This section searches 13 crystals of space group P3m1 for a crystal with a maximum zone-centre phonon frequency without LO shift of 306.6 cm⁻¹, to within 10.0 cm⁻¹. Each candidate in turn is calculated in VASP 6.6.1 with rev-vdW-DF2.

For every candidate the mean nearest-neighbour distance is already known from earlier calculations. The table below collects these values.

```
candidate	mean nearest-neighbour distance (Å)
ZrPtSe2S2	2.53
AlSiPS	2.30
GaInSb2	2.73
Ge3Te2Se	2.80
AlSnPS	2.45
TiSO	2.13
BaSnCO	2.24
MgGeN2	1.89
SnSO	2.31
WMoTe3Se	2.68
AlGePS	2.34
IrSO	2.20
CdGeSe	2.80
```

In the search that follows, one guide is the trend seen earlier for crystals of space group P3m1: where the mean nearest-neighbour distance is larger, the maximum zone-centre phonon frequency without LO shift is mostly lower.

For AlSnPS, the first candidate, the calculation gives 376.5 cm⁻¹.

This is too high, so a crystal with a larger mean nearest-neighbour distance comes next: ZrPtSe2S2, with 2.53 Å. It gives 311.3 cm⁻¹.

The crystal sought is therefore this one, found within the tolerance of the target after two runs.